SnS (Pnma): biaxial strain in the (001) plane for a specified band gap

For SnS (Pnma), the biaxial strain in the (001) plane giving a band gap of 1.45 eV, within 0.02 eV, is located through HISS calculations in the unnamed plane-wave code. Runs are possible only at -3, -1.5, 0, +1.5 and +3 %.

Starting at 0 % gives 1.56 eV.

Above target, direction unknown. Next run at −1.5 %: 1.45 eV.

With this result inside the tolerance, the search ends. It took two runs.